Among 13 crystals of space group P3m1, which reaches a mean nearest-neighbour distance of 2.0951 Å to within 0.0200 Å? Calculations with CP2K 2026.2 at the PBE+D3 level, one crystal at a time, decide it.

The known mean atomic mass of each candidate:

```
candidate,mean atomic mass (u)
BaGaGeH,70.2
AlBN2,16.5
CuInS2,60.6
CsLiSO,47.0
Cd2Hg2SeS3,100.1
Ga2BAs3,62.5
HgCdSe2,117.7
Al4SbAs3,56.8
RbLiSO,35.1
CaAlSiH,24.0
Ga2InSbN2,67.3
KLiSO,23.5
Zn5SnS6,53.2
```

For crystals of space group P3m1, earlier results mostly pair a higher mean atomic mass with a larger mean nearest-neighbour distance, and this guides the search. The first candidate is Ga2BAs3, with a mean nearest-neighbour distance of 2.2792 Å. Since the value is too high, we pick CsLiSO with its lower mean atomic mass (47.0 u) and obtain 2.1693 Å. By a straight line through the last two results, the target lies at a mean atomic mass of about 36.5 u. The closest remaining crystal, RbLiSO (35.1 u), gives 2.1291 Å. A linear estimate from the last two results points to a mean atomic mass near 25.0 u, so we take CaAlSiH (24.0 u), the nearest remaining, and get 2.0840 Å. That is within tolerance. This crystal is the one looked for, and the search ends.